Using CP2K with PBEsol, I determine at which pressure the density of CsGaO2 (Fd-3m) is 5.9 g/cm³, to within 0.1 g/cm³. The set of settings I can compute is fixed to 0, 5, 10 and 15 GPa, and no other setting can be checked.

I start at 0 GPa. The result is 5.1 g/cm³. So far the value is too low. It is known that pressure raises the density. I therefore choose 5 GPa as the next setting and obtain 5.4 g/cm³. Drawing a straight line through the last two runs puts the target at roughly 13.3 GPa. I take 15 GPa, the nearest available, and get 5.9 g/cm³. This is close enough to 5.9 g/cm³, so no further run is needed.

Below, the runs described in this protocol are given in the order in which I made them.

| pressure (GPa) | density (g/cm³) |
|---|---|
| 0 | 5.1 |
| 5 | 5.4 |
| 15 | 5.9 |